This part of the work searches over share of Zr replaced by Hf for ZrSe2 (Pca2_1) until its density matches 7.54 g/cm³ to within 0.10 g/cm³, using r2SCAN calculations in VASP. We can carry out the calculations at 0, 25, 50, 75 and 100 %, and at no other settings.

First up is the run at 25 %, which gives 6.46 g/cm³.

Since the value is too low and one run can't show the direction, we checked 75 % as well, which gives 7.60 g/cm³. With that inside the tolerance, we can stop. The search used two runs altogether.